## Finding a crystal with a given mean nearest-neighbour distance among crystals of four elements

Which of 9 crystals of four elements has a mean nearest-neighbour distance of 1.975 Å, within 0.020 Å? To answer this, the mean nearest-neighbour distance of one candidate after another is calculated with SevenNet-0 in SevenNet.

The following table lists the candidates together with their known mean atomic mass.

```
candidate    structure  mean atomic mass (u)
TaNbIn2O8           P2                    53
LaZrFe4Si4        C2/m                    57
Zr4Pt3RuSi4         Pm                    97
ZrHfSi2O8         C222                    38
YAgTeO             R3m                    85
Ba2TaFeO6       P4/mmm                    61
ScAl2InAs4      I4/mmm                    64
TaMoCN            Pmm2                    76
ScTiBi2O6           R3                    61
```

Earlier results for crystals of four elements show that those with a higher mean atomic mass mostly have a larger mean nearest-neighbour distance. This trend guides the choice of the next candidate.

The first calculation, for Zr4Pt3RuSi4, yields a mean nearest-neighbour distance of 2.577 Å.

Since the last result is too high, Ba2TaFeO6 is chosen next for its lower mean atomic mass of 61 u. The calculation gives 2.171 Å.

A straight line through the last two results puts the target at a mean atomic mass of about 44 u. Of the candidates left, ZrHfSi2O8 (38 u) comes nearest, and it gave 1.849 Å.

Joining the last two results with a straight line points to a mean atomic mass of about 47 u. Among those still untried, TaNbIn2O8 (53 u) is nearest, and its result is 1.981 Å.

That value is close enough to the target of 1.975 Å, so this crystal is the one sought.